10 crystals of space group Cmmm are candidates. Target formation energy: -0.7832 eV/atom, within 0.0200 eV/atom. Each is calculated in turn with PBEsol in CP2K.

Candidates and their known mean atomic mass:

```
candidate   mean atomic mass (u)
Ge3SnTe4                   105.9
NbAsO4                      38.6
VW2MoSi8                    61.6
Al3CoRu2                    57.0
Ge3SnS4                     58.1
Al3Pd5                      76.6
Ge3SnSe4                    81.6
Ti2NbRu3                    82.0
NbSbTe4                    120.8
ScHfCo4Si4                  57.2
```

Earlier results for crystals of space group Cmmm show that those with a higher mean atomic mass mostly have a higher formation energy. This guides the choice.

The first candidate, Ge3SnTe4, gives -0.2097 eV/atom. This is too high, so a crystal with a lower mean atomic mass is taken next: Al3Pd5, whose mean atomic mass is 76.6 u. It gives -0.7832 eV/atom. It is within tolerance, so this is the crystal sought.